Which pressure puts the lattice parameter c of VWAs2Cl2 (P-6m2) at 13.3681 Å, within 0.0300 Å? Calculations with PBE+D3(BJ) in VASP settle it. Runs are only available at 0, 2, 4 and 6 GPa.

At 6 GPa the result is 13.0334 Å. Pressure usually shortens the lattice parameters. With the current value too low, that points to 2 GPa, and the run there gives 13.3757 Å. That meets the target of 13.3681 Å within the tolerance, so no further runs are needed.